Among 8 crystals of space group R-3m, the question is which has an elastic constant C12 of 87 GPa, within 4 GPa. To answer it, candidates are calculated in turn with r2SCAN+rVV10 in VASP 6.6.1. Previous calculations provide the volume per atom of each candidate. They are listed in the table below.

```json
[
  {"candidate": "GeSnN2", "volume per atom (Å³)": 12.8},
  {"candidate": "SnPbI4", "volume per atom (Å³)": 41.6},
  {"candidate": "GaInN2", "volume per atom (Å³)": 11.0},
  {"candidate": "SnPbBr4", "volume per atom (Å³)": 34.3},
  {"candidate": "InAgO2", "volume per atom (Å³)": 14.6},
  {"candidate": "CoCl2", "volume per atom (Å³)": 20.4},
  {"candidate": "Bi2Te2Se", "volume per atom (Å³)": 33.1},
  {"candidate": "Sc2Te2Se", "volume per atom (Å³)": 27.6}
]
```

To choose among the candidates, we use what earlier results for crystals of space group R-3m show: a larger volume per atom mostly comes with a lower elastic constant C12.

First calculated is SnPbBr4, and the result is 14 GPa.

The value is too low. A smaller volume per atom should help, so InAgO2 (14.6 Å³) is next. Its result is 79 GPa.

The last two points, on a straight line, reach the target at a volume per atom near 12.2 Å³. The nearest candidate still untried is GeSnN2 (12.8 Å³), which gives 113 GPa.

The search stops here without a result. Applied to the results so far, the rule used in this search narrows the volume per atom of the wanted crystal to the interval from 12.8 Å³ to 14.6 Å³. No untried candidate lies in that interval. The closest computed value is 79 GPa, which is that of InAgO2.